# Biaxial strain in the (110) plane as a control on the mean nearest-neighbour distance of LiCdPO4 (I-4)

We ask at which biaxial strain in the (110) plane the mean nearest-neighbour distance of LiCdPO4 (I-4) reaches 1.7123 Å, within 0.0004 Å, and answer with PBE calculations in Quantum ESPRESSO 7.5. We restrict the search to -1.6, -0.8, 0, +0.8 and +1.6 %, since these are the only settings at which a run is possible.

Our first setting is 0 %. It gives 1.7154 Å. The last value is too high, and stretching a crystal usually moves its atoms apart. So we step to −1.6 %, where the calculation returns 1.7097 Å.

A straight line through the last two runs reaches the target at about −0.87 %. The nearest available setting is −0.8 %, which gives 1.7125 Å. With this value inside the tolerance, the search is complete after three runs.